Among 14 crystals of space group R3c, we seek a band gap of 6.66 eV, allowing a deviation of 0.20 eV. Calculations with HSE06@PBE in GPAW proceed one candidate at a time. All structures enter these calculations after a prior relaxation with r2SCAN. The following table lists the mean atomic mass of each candidate, which is known beforehand.

| candidate | mean atomic mass (u) |
|---|---|
| GaInS3 | 56.1 |
| Ag3AsS3 | 70.7 |
| LiTaS3 | 56.8 |
| CsPbF3 | 79.4 |
| Ag3PO3 | 57.5 |
| LuAlO3 | 50.0 |
| CsSnF3 | 61.7 |
| Ag3BiS3 | 89.8 |
| HfZnO3 | 58.4 |
| K3SbSe4 | 69.4 |
| Ag3PS3 | 64.4 |
| MgZrO3 | 32.7 |
| Au3AsSe3 | 129.0 |
| LiTaO3 | 47.2 |

The choice of the next candidate follows a trend seen in earlier results for crystals of space group R3c: a higher mean atomic mass mostly comes with a smaller band gap.

We take Ag3PS3 first and obtain a band gap of 2.05 eV.

This result is too low, so we turn to a crystal with a lower mean atomic mass: MgZrO3, whose mean atomic mass is 32.7 u. It gives 6.80 eV.

The crystal therefore satisfies the condition, and the search stops here.